**Screening crystals of three elements for a chosen elastic constant C44**

Task: among 11 crystals of three elements, find one whose elastic constant C44 is 101.9 GPa, within 3.0 GPa. Candidates are computed one after another. We use PET-OMat-S in UPET. From earlier calculations we have the following mean nearest-neighbour distances.

```json
[
  {"candidate": "Ti4Pd7Ge6", "structure": "Im-3m", "mean nearest-neighbour distance (Å)": 2.62},
  {"candidate": "Co2NiGe6", "structure": "P-3m1", "mean nearest-neighbour distance (Å)": 2.44},
  {"candidate": "GeSn5N8", "structure": "R-3m", "mean nearest-neighbour distance (Å)": 2.10},
  {"candidate": "Al4SbAs3", "structure": "P3m1", "mean nearest-neighbour distance (Å)": 2.51},
  {"candidate": "GdHf2Ge2", "structure": "I4/mmm", "mean nearest-neighbour distance (Å)": 2.76},
  {"candidate": "GaB5P6", "structure": "P31m", "mean nearest-neighbour distance (Å)": 2.01},
  {"candidate": "ScAl5N6", "structure": "R3", "mean nearest-neighbour distance (Å)": 1.92},
  {"candidate": "NbRu2Mo", "structure": "P4mm", "mean nearest-neighbour distance (Å)": 2.60},
  {"candidate": "Sc6InN7", "structure": "R-3m", "mean nearest-neighbour distance (Å)": 2.26},
  {"candidate": "YIn2Ru3", "structure": "P6/mmm", "mean nearest-neighbour distance (Å)": 2.80},
  {"candidate": "Al6CuRu", "structure": "P-6m2", "mean nearest-neighbour distance (Å)": 2.51}
]
```

For crystals of three elements, mean nearest-neighbour distances and elastic constants C44 mostly move in opposite directions in earlier results. So a larger mean nearest-neighbour distance points to a lower elastic constant C44. The choice follows this rule.

The search begins with Ti4Pd7Ge6. It gives 40.3 GPa.

The result lies below the target. So we move to a smaller mean nearest-neighbour distance. GaB5P6, with 2.01 Å, gives 100.6 GPa.

This matches the target of 101.9 GPa. The crystal sought is found after two runs.